This memo describes a search for the shear strain between [11-20] and [1-100] at which ZnCd3Se4 (P3m1) has a band gap of 0.380 eV, within 0.004 eV. Each run is a calculation with PBEsol in GPAW. Before these calculations, the structures were relaxed with PBE. Runs are possible at 0, +1.5, +3 and +4.5 % and at no other setting.

At 0 %, the first calculation gives 0.433 eV.

The starting setting sat at the edge of what is available, and the value it produced is too high. That leaves only settings on one side. Running +3 % next gives 0.378 eV. This meets the tolerance, and no further runs are needed.